Target: a band gap of 2.0 eV, within 0.1 eV, among 14 crystals that contain gallium. Each candidate is calculated in turn with evGW0@r2SCAN in VASP 6.6.1. Before these calculations, all structures were relaxed using HSE06. Listed below is the mean atomic mass of each candidate, known in advance.

```
candidate	mean atomic mass (u)
GaAlAs2 (P3m1)	62
Mg2GaAgS4 (I-42m)	44
Mg4GaInAg2S8 (Amm2)	47
GaAlP2 (P3m1)	40
AlGaAsP (Pmm2)	51
Al3GaIn6P10 (C2)	57
MgGa2SiAs4 (Ama2)	61
Ga2In3P5 (I-4m2)	64
MgGa2SiAs4 (I-4)	61
SrGaSiH (P3m1)	47
GaInCdSiAs4 (I-4)	78
MgGa2SiAs4 (Aem2)	61
TaNb3Ga4O16 (C2)	41
AlGa2N3 (P3m1)	35
```

Within crystals that contain gallium, the mean atomic mass and the band gap have tended to move in opposite directions: those with a higher mean atomic mass mostly have a smaller band gap. This informs the choice.

1. First up is Ga2In3P5, at 1.8 eV.
2. Too low. Moving to a lower mean atomic mass, the next candidate is GaAlAs2 (62 u), which gives 1.8 eV.
3. The value is below target. A lower mean atomic mass should help, so MgGa2SiAs4 (Ama2) (mean atomic mass 61 u) was run next and gives 1.0 eV.
4. Contrary to the trend, MgGa2SiAs4 (Ama2) moves the result away from the target. The search proceeds with mean atomic mass as a rough guide only. Next, AlGaAsP, picked for its lower mean atomic mass of 51 u because the last value was too low. It returns 2.0 eV.

The crystal meets the requirement, so no further candidates are checked. Total: four runs.